The mean nearest-neighbour distance of Au (fcc) is to reach 2.7254 Å within 0.0200 Å. The share of Au replaced by Co needed is found by calculations with PBE in VASP 6.6.1. Only the settings 0, 25, 50, 75 and 100 % are available for runs.

Starting at 75 %, the result is 2.6183 Å.

Too low. One run does not show which way to go, so a second run at 50 %: 2.7290 Å. That matches 2.7254 Å within tolerance, and the search stops here, after two runs.